Question: which of 12 point defects in crystals that contain tin has a maximum gap near the Fermi level of 0.9 eV, within 0.1 eV? The maximum gap near the Fermi level is calculated with PBEsol in VASP 6.6.1, one candidate at a time.

Known distance to the site's neighbours, taken from earlier calculations, per candidate:

<table>
<tr><th>candidate</th><th>crystal structure</th><th>defect</th><th>mean distance to neighbours (Å)</th></tr>
<tr><td>ZrSn3S8</td><td>R-3m</td><td>16.7% Ga</td><td>2.49</td></tr>
<tr><td>SnSiO4</td><td>Cmmm</td><td>N-doped, +0.8% biaxial strain in the (001) plane, cell of 24 atoms</td><td>1.79</td></tr>
<tr><td>Ge2SnN4</td><td>P2_1/m</td><td>Sb-doped, cell of 42 atoms</td><td>2.03</td></tr>
<tr><td>CdCu2SnS4</td><td>I-42m</td><td>Pb-doped, cell of 32 atoms</td><td>2.57</td></tr>
<tr><td>Sr2HfSnO6</td><td>I4/m</td><td>Pb-doped, cell of 40 atoms</td><td>2.13</td></tr>
<tr><td>Ba2TiSnO6</td><td>Fm-3m</td><td>Sb-doped, cell of 40 atoms</td><td>2.04</td></tr>
<tr><td>GeSn3O8</td><td>Immm</td><td>As-doped, cell of 24 atoms</td><td>2.22</td></tr>
<tr><td>SnS2</td><td>Fd-3m</td><td>As-doped, cell of 24 atoms</td><td>2.72</td></tr>
<tr><td>MgZnSn2O6</td><td>R3</td><td>Bi-doped, cell of 40 atoms</td><td>2.24</td></tr>
<tr><td>ZnSnP2</td><td>I-42d</td><td>Pb-doped, cell of 40 atoms</td><td>2.60</td></tr>
<tr><td>Ge4SnTe5</td><td>Cm</td><td>Sb-doped, cell of 30 atoms</td><td>2.89</td></tr>
<tr><td>HfTiSn2S8</td><td>C2/m</td><td>12.5% N</td><td>2.08</td></tr>
</table>

For point defects in crystals that contain tin, earlier results indicate that the maximum gap near the Fermi level is mostly smaller where the distance to the site's neighbours is larger. The search uses this to decide which candidate to try. The first candidate is As-doped GeSn3O8. Its maximum gap near the Fermi level is 0.2 eV. The result is below the target. Sb-doped Ge2SnN4 has a smaller distance to the site's neighbours (2.03 Å) and is tried next. It gives 0.9 eV. This is the one that was looked for, with the target of 0.9 eV met.